Tuning the ionisation energy of HfSe2 (single layer) through the share of Se replaced by S

The aim of this part of the work was to locate the share of Se replaced by S for which the ionisation energy of HfSe2 (single layer) equals 5.624 eV within a tolerance of 0.040 eV. The calculations were carried out with PBEsol in GPAW. Since runs are possible only at 0, 25, 62.5, 87.5 and 100 %, the answer is restricted to these values.

The first calculation, at 87.5 %, gives 6.152 eV. This value is too high, and since a single run does not show in which direction to proceed, a second calculation was performed at 25 %, giving 5.601 eV. The result is thus within the tolerance, and the search concluded after two runs in total.